Finding a crystal with a chosen maximum zone-centre phonon frequency without LO shift among crystals of three elements

For a set of 11 crystals of three elements, the task is to find one with a maximum zone-centre phonon frequency without LO shift of 685 cm⁻¹, within 20 cm⁻¹. Candidates are calculated one by one with MACE-MPA-0 in MACE.

The candidates and their known mean atomic masses are listed in the table.

| candidate | mean atomic mass (u) |
|---|---|
| ZnCuO2 (P-6m2) | 40 |
| Ti3AlSi (Pm-3m) | 40 |
| In4Ag3Sn (P4mm) | 113 |
| FeNi6Pt (Fm-3m) | 75 |
| Fe2Co3Ag3 (Pmmm) | 77 |
| NaCu3O2 (R-3m) | 41 |
| AlGaO3 (R32) | 29 |
| Al4InSb5 (R3m) | 83 |
| Mn2Ni3Pt3 (P4mm) | 109 |
| In6SiS (P-6m2) | 94 |
| NiPtGe (Pmmn) | 109 |

For crystals of three elements, earlier results show that a higher mean atomic mass mostly goes with a lower maximum zone-centre phonon frequency without LO shift, and the choice of candidates followed this trend.

For the first candidate, In6SiS, the result is 268 cm⁻¹.

This is too low, so a crystal with a lower mean atomic mass is next: AlGaO3, whose mean atomic mass is 29 u. It gives 685 cm⁻¹.

This crystal is therefore the one the search was looking for.